**Finding the biaxial strain in the plane normal to [001] that gives SnO2 (rutile) a target volume per atom**

Using r2SCAN in the unnamed plane-wave code, we looked for the biaxial strain in the plane normal to [001] at which the volume per atom of SnO2 (rutile) equals 12.46 Å³ to within 0.04 Å³. The calculations can only be carried out at -2.8, -2.7, 0 and +2.09 %, so the answer has to come from among these settings.

A first run at 0 % comes out at 12.09 Å³.

Our current value is too low. Physics points the way here: stretching a crystal usually gives it more volume. Following that, we moved to +2.09 % and obtained 12.43 Å³.

This lies within the tolerance of the target, so the search ends here, after two runs.